At which biaxial strain in the (110) plane does the strain normal to the plane of AlAgTe2 (I-42d) come to 0.772 %, within 0.200 %? Calculations with MACE-MPA-0+D3(BJ) in MACE 0.3.16 are used to answer this. No runs can be made at settings other than -1.6, -0.8, +0.8 and +1.6 %.

A first run at +1.6 % yields -1.565 %.

The value so far is too low. Since a crystal that is stretched in a plane usually gets thinner across it, the next setting is +0.8 %, which gives -0.797 %.

A straight line through the last two runs reaches the target at about -0.83 %. The nearest available setting is -0.8 %, which gives 0.858 %.

This is within the tolerance, and the search ends here.

The table below lists all runs described above in the order they were performed.

| strain (%) | normal strain (%) |
|---|---|
| 1.6 | -1.565 |
| 0.8 | -0.797 |
| -0.8 | 0.858 |